Using G0W0@PBE in VASP, I calculate the minimum direct gap of one candidate at a time until one of 14 crystals that contain gallium reaches 4.3 eV, within 0.1 eV. The crystal structures used here had already been relaxed with PBE+D3(BJ).

As a guide, here is the known mean atomic mass of each candidate.

```
candidate  structure  mean atomic mass (u)
ScGaCl6           R3                  40.9
Ga2TeSe        P-3m1                  86.5
GaN           P6_3mc                  41.9
Ga4Te2SeS       P3m1                  80.6
GaInSe2           Pm                  85.6
Ga4Se3S          R3m                  68.5
GaInS2         P-3m1                  62.2
Ga4Te3S         P3m1                  86.7
AlGaO3           R3m                  28.9
Ga2TeSe         P3m1                  86.5
Al2GaBN4          Cm                  23.8
AlGaSeS         P3m1                  51.9
GaInSeS        P-6m2                  73.9
GaInSe2        P-3m1                  85.6
```

Earlier results for crystals that contain gallium show that those with a higher mean atomic mass mostly have a smaller minimum direct gap. I use this to guide my choice.

For Ga4Se3S, the first crystal I calculate, the result is 1.8 eV.

The result lies below the target. Next I take Al2GaBN4, with a lower mean atomic mass of 23.8 u, and obtain 4.3 eV.

This candidate is the one I wanted, found after two runs.